## The biaxial strain in the (100) plane needed for a given density of PtW (Pmma)

Calculations with r2SCAN in VASP are used to find at which biaxial strain in the (100) plane the density of PtW (Pmma) equals 21.45 g/cm³, within 0.05 g/cm³. Calculations are available only at -3, -2, -1 and 0 %.

A first run at 0 % yields 20.55 g/cm³. So far the value is too low. It is known that stretching a crystal usually lowers its density, and this points to −1 % as the next setting. The calculation there gives 20.84 g/cm³. By a linear estimate from the last two runs, the target lies at about −3.1 %. The closest setting that can be used is −3 %, and it gives 21.46 g/cm³. This meets the target of 21.45 g/cm³ within the tolerance, which ends the search.

Each of the runs described so far appears in the table below, in the order in which it was carried out.

```
strain (%)  density (g/cm³)
0                     20.55
−1                    20.84
−3                    21.46
```